For AlGa3O6 (Cm), the strain along [001] under uniaxial stress giving a band gap of 2.68 eV within 0.01 eV is searched for, using PBE as implemented in CP2K 2026.2. Prior to these calculations, the structures were relaxed with PBEsol. The settings considered here are restricted to -1.5, 0, +1.5 and +3 %.

Starting at 0 %, the calculation gives 2.74 eV. The result exceeds the target. A second run, at +1.5 %, is needed to establish the direction, and it gives 2.68 eV. With this value, the target of 2.68 eV is met within the tolerance, so the search was ended after two runs.